This search runs through 15 crystals that contain tungsten one at a time, calculating the elastic constant C44 with rev-vdW-DF2 in CP2K 2026.2, until one gives 157.09 GPa within 4.00 GPa. Each candidate has a volume per atom from earlier calculations. These are listed below.

```
candidate  structure  volume per atom (Å³)
WN          wurtzite                 11.70
TaWTe4         P-6m2                 27.28
WSeS           P-6m2                 19.39
TaWSe2S2       P-6m2                 20.13
WO2         P6_3/mmc                 11.44
WMoS4          P-6m2                 17.89
WMoSe4         P-6m2                 20.93
WSeS             R3m                 19.40
WAs2          I4/mcm                 17.17
WC          wurtzite                 12.50
WO2           rutile                 11.04
WO3           P4/nmm                 13.91
WSeS           P-3m1                 19.52
TaW2Mo         F-43m                 16.22
TaNbW2         F-43m                 16.72
```

The search is guided by earlier results for crystals that contain tungsten, in which a larger volume per atom mostly came with a lower elastic constant C44.

The calculation for WAs2 comes first and yields 65.32 GPa. The result falls short of the target. Next comes WO2 (rutile), whose volume per atom is smaller at 11.04 Å³. Result: 156.56 GPa. The target is met by WO2 (rutile), at 156.56 GPa, after two runs.